For K3I2Cl (P-3m1), which biaxial strain in the (11-20) plane gives a band gap of 3.823 eV within 0.009 eV? Calculations with PBEsol in ABINIT answer this. We can run at -2.4, -1.2, 0, +1.2 and +2.4 % and at no other setting.

The first run is at 0 %. It gives 3.780 eV. Too low. The direction is not yet known. A probe at -1.2 % gives 3.804 eV.

A straight line through the last two runs reaches the target at about -2.2 %. The nearest available setting is -2.4 %. It gives 3.826 eV. This is within the tolerance. The search ends after three runs.